The task is to find the biaxial strain in the (001) plane at which MgZnO2 (Pm) has an in-plane stress of 3.1 GPa, within 0.3 GPa. I use PBE in VASP 6.6.1 for the calculations. For this exercise, runs are possible at -1, -0.5, +0.5 and +1 % only.

My first run, at -1 %, gives -3.5 GPa. The current result is too low. I use the fact that more stretching needs more tensile stress to choose the side, and run +0.5 %. The result is 1.7 GPa.

Drawing a straight line through the last two results, I expect the target near +0.90 %. I run the closest available setting, +1 %, and get 3.3 GPa. That is within the tolerance, which ends the search.